To find which of 13 films with (001) faces reaches an ionisation energy of 10.520 eV within 0.200 eV, the ionisation energy is calculated for one candidate after another with PBE0@PBE in GPAW. Before these calculations, all structures were relaxed with PBE.

The band gap of each candidate is known from previous calculations:

<table>
<tr><th>candidate</th><th>crystal structure</th><th>film</th><th>band gap (eV)</th></tr>
<tr><td>AgCl(001)</td><td>rock salt</td><td>11.2 Å</td><td>3.4</td></tr>
<tr><td>SrMgS2(001)</td><td>–</td><td>12 Å, Mg at the surface</td><td>3.3</td></tr>
<tr><td>SiGeO4(001)</td><td>P2_1</td><td>14.3 Å</td><td>5.3</td></tr>
<tr><td>ZrGeO4(001)</td><td>I4_1/a</td><td>10.7 Å</td><td>6.3</td></tr>
<tr><td>KNaTe(001)</td><td>Pnma</td><td>14.1 Å</td><td>3.2</td></tr>
<tr><td>NbInO4(001)</td><td>P2/c</td><td>7.8 Å</td><td>5.0</td></tr>
<tr><td>SrMoO4(001)</td><td>I4_1/a</td><td>6.1 Å</td><td>6.4</td></tr>
<tr><td>TlBr(001)</td><td>rock salt</td><td>16.9 Å</td><td>4.0</td></tr>
<tr><td>Ta3N5(001)</td><td>Cmcm</td><td>10.3 Å</td><td>3.0</td></tr>
<tr><td>MgF2(001)</td><td>Pa-3</td><td>5.0 Å</td><td>8.7</td></tr>
<tr><td>SiO2(001)</td><td>P4_12_12</td><td>5.3 Å</td><td>6.0</td></tr>
<tr><td>HfSnO4(001)</td><td>P2_1/c</td><td>5.4 Å</td><td>4.8</td></tr>
<tr><td>SiGe(001)</td><td>C2/m</td><td>10.2 Å, H-capped</td><td>2.5</td></tr>
</table>

Trend from earlier results, limited to films with (001) faces: larger band gap, mostly higher ionisation energy. Candidates are picked accordingly.

Starting with SiO2(001) gives an ionisation energy of 9.780 eV. The value is below the target, so SrMoO4(001) comes next. Its band gap, 6.4 eV, is larger, and its result is 8.704 eV. With SrMoO4(001), the result went the wrong way, so the band gap is not all that counts. The search goes on from here. To bring the value up, MgF2(001) is taken next, with a larger band gap of 8.7 eV. It gives 10.562 eV. This is the crystal that was looked for, after three runs.